This search covers 12 crystals of space group Cmmm. The goal is a density of 2.450 g/cm³ within 0.200 g/cm³, and candidates are calculated one after another using PBE in VASP 6.6.1. The candidates and their known mean atomic mass are listed below.

| candidate | mean atomic mass (u) |
|---|---|
| MoSi4 | 41.7 |
| Al3BSb2 | 55.9 |
| BeS4 | 27.5 |
| BaO3 | 46.3 |
| Sm3H | 113.0 |
| Al3Si2I | 44.0 |
| GaBiSe4 | 99.1 |
| ZrTi | 69.5 |
| Ta2SiOF2 | 74.0 |
| Hf3C4 | 83.4 |
| Dy3GaS2 | 103.6 |
| Al5P2 | 28.1 |

Earlier results for crystals of space group Cmmm show that those with a higher mean atomic mass mostly have a higher density. We use this to guide the choice of the next candidate.

1. Starting with ZrTi, we obtain 5.692 g/cm³.
2. Too high. We move to a crystal with a lower mean atomic mass, namely Al5P2 (28.1 u), which gives 2.536 g/cm³.

That meets the requirement, and this crystal is the one the search was after. The search took two runs.